Calculations with r2SCAN+rVV10 in the unnamed code are used to determine the pressure at which Ga2B2AsN3 (Pmm2) has a minimum direct gap of 1.02 eV, to within 0.03 eV. It should be kept in mind that the calculations were restricted to 0, 1, 2, 3 and 4 GPa.

We begin at 0 GPa, where the calculation yields 1.39 eV. Starting from an end setting, the search obtained a value above the target, so only settings on the opposite side remain under consideration. Of these, 1 GPa is taken next and gives 1.20 eV. The last two runs, joined by a straight line, point to roughly 1.9 GPa. At 2 GPa, the closest setting available, the value is 1.04 eV. With the result now inside the tolerance, the search ends. It required three runs in all.